Calculations with HSE06@PBE in GPAW were used to find the biaxial strain in the (001) plane at which the minimum direct gap of GeO2 (rutile) came to 3.72 eV, to within 0.01 eV. The geometries used here came from an earlier relaxation with LDA. Runs were available for -0.8, 0, +0.8 and +1.6 %, and only for these.

A first run was made at 0 %. It gave 3.91 eV. The value was above the target. With one run only the direction was unknown, so +0.8 % was tried next, giving 3.81 eV.

From the last two runs, a linear estimate placed the target near +1.52 %. Since +1.6 % was the closest available setting, it was used, giving 3.72 eV. The search ended here, since the result was within the tolerance.

The runs described above are listed below in the order in which they were carried out.

```
strain (%)  minimum direct gap (eV)
0                              3.91
0.8                            3.81
1.6                            3.72
```